Calculations with MACE-MPA-0+D3(BJ) in MACE 0.3.16 are made for one candidate after another, to find which of 15 crystals that contain zirconium has a longitudinal speed of sound of 8.132 km/s within 0.100 km/s. The table below lists the volume per atom for each candidate, taken from earlier calculations.

```
candidate	structure	volume per atom (Å³)
ZrHfSn2S8	C2/m	22.890
ZrPbBi2O6	R3	16.008
Ca2ZrPbO6	P4/mmm	14.609
Zr3Ge3N8	Imm2	12.120
SrZr2PbO6	Pmm2	14.774
Zr3Si3N8	R3	11.562
Zr3Hf3SN6O2	Cm	12.645
Zr3GeO8	C2/m	12.178
Zr5HfN6O3	Cm	12.150
Ce3ZrO8	P4/mmm	12.783
Mg4ZrTiO8	C2/m	11.377
ZrGe2SnO6	R3m	14.318
Sr2ZrTiO6	Amm2	13.283
Zr3HfO8	Cm	15.047
Ba2ZrPbO6	P4/mmm	15.624
```

Earlier results for crystals that contain zirconium show that those with a larger volume per atom mostly have a lower longitudinal speed of sound. This guides the choice of candidates.

1. The first candidate is Zr3Si3N8, whose longitudinal speed of sound comes out as 7.051 km/s.
2. Since the result is too low, Mg4ZrTiO8 is chosen next for its smaller volume per atom of 11.377 Å³. The result is 8.169 km/s.

This matches the target of 8.132 km/s within the tolerance, so the search is complete.